We're looking among 12 crystals of space group P4mm that contain platinum for one with a density of 11.232 g/cm³, give or take 0.200 g/cm³. Each candidate is calculated with MACE-MPA-0 in MACE 0.3.16, one after the other. We start with the mean atomic mass, which is known for all of them.

```
candidate      mean atomic mass (u)
FeCoNi9Pt                     69.84
Fe2Co2Ni3Pt                   75.09
Zr2ZnPt                      110.73
NiPtRu3Si5                    69.74
TiPdPt2                      136.11
MnFeNiPt                      91.14
Al7NiPt2Ru4                   74.43
Ta2Pt3Ir3B2                  154.54
La2AlPt4Si2Ge                121.39
Al3CuPtIr                     88.63
AlNiCuPt                      86.08
Al2CuPt                       78.15
```

We can lean on what is known for crystals of space group P4mm that contain platinum. There, those with a higher mean atomic mass have mostly shown a higher density, and this guides the choice.

The first candidate is Ta2Pt3Ir3B2, which gives 16.468 g/cm³.

Since that's too high, we look for a lower mean atomic mass. For Al3CuPtIr the mean atomic mass is 88.63 u, and the result is 10.713 g/cm³.

A straight line through the last two results puts the target at a mean atomic mass of about 94.57 u. Of the crystals left, MnFeNiPt comes nearest with 91.14 u, and it gives 11.219 g/cm³.

That is within the tolerance, so this crystal is the one we were looking for, found after three runs.